Among 8 crystals of space group P4/mmm, one is sought whose Fermi velocity equals 10.2 ×10⁵ m/s to within 0.3 ×10⁵ m/s. Candidates are calculated in turn with LDA, using ABINIT. Structural relaxation preceded these calculations and was carried out with PBEsol. Each candidate is listed below with its mean atomic mass, a quantity already known:

| candidate | mean atomic mass (u) |
|---|---|
| Al2Cu | 39 |
| Co2NiPt | 93 |
| ZrHfN2 | 74 |
| TiNbN2 | 42 |
| HfTiN2 | 64 |
| CoRuSi2 | 54 |
| NiSi | 43 |
| ZnNiPt2 | 129 |

Among crystals of space group P4/mmm, a higher mean atomic mass has generally gone together with a lower Fermi velocity in earlier results, and the search makes use of this. Starting with NiSi, one obtains a Fermi velocity of 5.2 ×10⁵ m/s. As the result falls short of the target, the next candidate should have a lower mean atomic mass. Al2Cu, with 39 u, gives 10.1 ×10⁵ m/s. This crystal is the one sought, and the search concludes after two runs.